Which of 16 films with (10-10) faces has a surface energy of 1.83 J/m², within 0.08 J/m²? The surface energy is calculated with PET-OMat-S in UPET, one candidate at a time. For each candidate, the mean nearest-neighbour distance is known from earlier calculations:

| candidate | crystal structure | film | mean nearest-neighbour distance (Å) |
|---|---|---|---|
| FeCo8Ni3(10-10) | P-31m | 7.4 Å | 2.40 |
| Al5Mo(10-10) | P6_322 | 4.3 Å | 2.64 |
| Mg2SnS3(10-10) | P-3m1 | 9.8 Å | 2.50 |
| Al5W(10-10) | P6_322 | 12.6 Å | 2.71 |
| CuPt(10-10) | R-3m | 5.5 Å | 2.58 |
| Ni2Cu7(10-10) | P-31m | 11.2 Å | 2.47 |
| Na2LiSn(10-10) | P6_3/mmc | 4.3 Å | 2.88 |
| IrSn(10-10) | NiAs type | 13.8 Å | 2.69 |
| PtTe2(10-10) | CdI2 type | 14.0 Å | 2.68 |
| TaSiC2(10-10) | P6_3mc | 5.6 Å | 1.90 |
| Zr2NbN3(10-10) | P-3m1 | 11.1 Å | 2.16 |
| YMg2(10-10) | P6_3/mmc | 15.6 Å | 3.12 |
| Si2C(10-10) | P-3m1 | 5.5 Å | 1.85 |
| Na3LiI4(10-10) | R-3m | 5.2 Å | 2.96 |
| Hf2TiC3(10-10) | P-3m1 | 8.3 Å | 2.13 |
| LaZnNi(10-10) | P-62m | 12.6 Å | 2.70 |

The search draws on a trend seen earlier for films with (10-10) faces: a larger mean nearest-neighbour distance mostly comes with a lower surface energy. For PtTe2(10-10), the first candidate, the surface energy comes out at 0.56 J/m². Since the value is below the target, the next candidate has a smaller mean nearest-neighbour distance: Zr2NbN3(10-10) at 2.16 Å, giving 2.16 J/m². Joining the last two results by a straight line gives a mean nearest-neighbour distance of roughly 2.27 Å. Among those left, FeCo8Ni3(10-10) is nearest at 2.40 Å. It yields 2.52 J/m². For FeCo8Ni3(10-10), the rule of thumb fails: the result moved away from the target. The mean nearest-neighbour distance alone does not settle the matter, so the search goes on. To bring the value down, Al5Mo(10-10) is chosen for its larger mean nearest-neighbour distance of 2.64 Å. It yields 1.83 J/m². This crystal meets the target of 1.83 J/m², and the search stops here.